We seek the pressure at which H2SeC4N (P2_1/c) has a band gap of 2.657 eV. A deviation of 0.006 eV is accepted. The band gap is calculated with LDA, using VASP. The geometries were not relaxed with the same method. They had been relaxed with HSE06+D3 in advance. The choice of setting is limited. A run can be made at 0, 0.5, 1 and 1.5 GPa only.

The first run, at 0 GPa, gives 2.742 eV.

The value from the first run is too high. That run used the outermost setting, so nothing lies further in that direction. We therefore turn to 1 GPa, and obtain 2.661 eV. The run at 1 GPa gives 2.661 eV, which meets the target of 2.657 eV. This required two runs.